# Matching a wanted band gap within a set of crystals that contain gallium

Among 10 crystals that contain gallium, one with a band gap of 3.34 eV, within 0.10 eV, is sought. Calculations with PBEsol0 in PySCF 2.15.1 are run one candidate at a time. The crystal structures were relaxed beforehand with another method, PBE.

The mean atomic mass is known for all candidates. It is listed below.

| candidate | structure | mean atomic mass (u) |
|---|---|---|
| GaN | zinc blende | 41.87 |
| GaInSb2 | P3m1 | 107.02 |
| GaP | zinc blende | 50.35 |
| GaInAs2 | P3m1 | 83.60 |
| AlGaInAs3 | P3m1 | 72.72 |
| AlGaCu2Se4 | P-3m1 | 67.46 |
| GaAlN2 | P3m1 | 31.18 |
| GaSb | zinc blende | 95.74 |
| GaAlSb2 | P-4m2 | 85.06 |
| GaN | wurtzite | 41.87 |

We choose candidates using a trend in earlier results for crystals that contain gallium. In these, the band gap is mostly smaller when the mean atomic mass is higher.

1. The first candidate is GaP. Its band gap comes out at 2.91 eV.
2. Too low. A crystal with a lower mean atomic mass is next. GaN (zinc blende) has 41.87 u and gives 3.27 eV.

This crystal meets the target. The search took two runs.